Finding the pressure that gives MgH2 (rutile) the wanted volume per atom

Goal: the pressure that brings the volume per atom of MgH2 (rutile) to 8.73 Å³, within 0.10 Å³. Each run is a calculation with PBE+D4 in VASP. The setup allows runs at 0, 4, 8 and 16 GPa, with no settings in between or beyond these.

Starting at 0 GPa, the calculation gives 9.90 Å³. The value so far is too high. Since pressure lowers the volume per atom, the next run moves to 4 GPa, which gives 9.20 Å³. Linearly, the last two runs point to about 6.7 GPa. The run at 8 GPa, as close as the settings allow, gives 8.68 Å³. This lies within the tolerance of the target, so the search ends here.